### Crystals with the Heusler structure with a specified elastic constant C12

Which of the 14 crystals with the Heusler structure has an elastic constant C12 of 136.52 GPa, to within 6.00 GPa? Calculations with PBEsol in SIESTA 5.4.2 answer this, taking one candidate at a time.

Known formation energy of the candidates (earlier calculations):

```
candidate  formation energy (eV/atom)
RbLi2Sb                       -0.5022
ZnNi2Pb                        0.0975
VGaFe2                        -0.3270
Mg2CdAg                       -0.1905
ScZn2Ni                       -0.3401
NaLi2As                       -0.6338
Li2CuSb                       -0.2734
NaLi2P                        -0.5807
Lu2MgGa                       -0.3118
Lu2MgAl                       -0.2432
Li2AgSb                       -0.4281
Li2CdPb                       -0.2928
Lu2MgIn                       -0.2843
AlOs2Mo                       -0.1406
```

In earlier results for crystals with the Heusler structure, the elastic constant C12 mostly rises with the formation energy: a higher formation energy goes with a higher elastic constant C12. The candidates are chosen accordingly.

1. Calculation begins with Lu2MgAl, which gives 51.30 GPa.
2. Since the value lies below the target, ZnNi2Pb is chosen for its higher formation energy of 0.0975 eV/atom. It yields 134.03 GPa.

This crystal is the one sought, and the search ends after two runs.